Search among crystals that contain indium by band gap

Calculations with PBEsol in SIESTA 5.4.2 are made, candidate by candidate, to find which of 13 crystals that contain indium reaches a band gap of 0.7 eV within 0.1 eV. The crystal structures had been relaxed beforehand with r2SCAN.

Known values of mean atomic mass for all candidates are given in the following table.

```
candidate,structure,mean atomic mass (u)
ScGa2InN4,P4mm,44.4
InCuSnO4,Pmc2_1,51.6
AlIn2SbP2,P-3m1,73.4
In6FeOs,Pmn2_1,116.9
Ba2InOsO6,Fm-3m,67.6
Sc2Al3InN6,C2/m,30.8
Ga3In2SbAs3N3,P31m,68.9
AlInAs2,P-4m2,72.9
In5As2P2N,R3m,80.0
In5As3P2,Imm2,86.1
ScInO3,R32,41.6
ScInO3,R3m,41.6
In2SbN,R3m,91.4
```

Earlier results for crystals that contain indium show that those with a higher mean atomic mass mostly have a smaller band gap. For crystals that contain indium, this is used to guide the choice.

The first candidate is In5As3P2, with a calculated band gap of 0.0 eV. A lower mean atomic mass is sought because the last value is too low. The candidate Ga3In2SbAs3N3 (68.9 u) is taken and gives 0.0 eV. With the result too low, InCuSnO4 is calculated next, as its mean atomic mass of 51.6 u is lower. The value obtained is 0.0 eV. As the last value lies below the target, Sc2Al3InN6, with a lower mean atomic mass of 30.8 u, follows. It yields 2.0 eV. A straight-line estimate through the last two results gives a mean atomic mass of about 44.3 u. The nearest remaining candidate, ScGa2InN4 at 44.4 u, yields 0.7 eV. This is the crystal that was looked for. The search is concluded after five runs.